A wanted density of states near the Fermi level among crystals of space group Immm

Here, 12 crystals of space group Immm are candidates. One of them should have a density of states near the Fermi level of 0.10 states/eV per atom, within 0.02 states/eV per atom. The candidates are calculated one by one with LDA, using GPAW. Earlier calculations give the following values of mean nearest-neighbour distance for the candidates.

\begin{tabular}{lr}
\hline
candidate & mean nearest-neighbour distance (Å) \\
\hline
TiNb2C3 & 2.170 \\
MgAg2 & 2.813 \\
Cu2Pt & 2.562 \\
Pt2Mo & 2.695 \\
Ca2AgPd2 & 2.732 \\
HfTa2C3 & 2.217 \\
NbPd2 & 2.754 \\
VPd2 & 2.641 \\
Ba2CuO3 & 2.167 \\
Ca2CdPd2 & 2.774 \\
NiCu2 & 2.453 \\
Ca2CuO3 & 2.015 \\
\hline
\end{tabular}

It has been found for crystals of space group Immm that, where the mean nearest-neighbour distance is larger, the density of states near the Fermi level is mostly higher as well. This guides the search. First, TiNb2C3 is calculated. The result is 0.32 states/eV per atom. Too high a value is found. Next comes Ca2CuO3, whose mean nearest-neighbour distance is smaller, at 2.015 Å. The result is 0.11 states/eV per atom. This is the crystal that was looked for, and the search ends.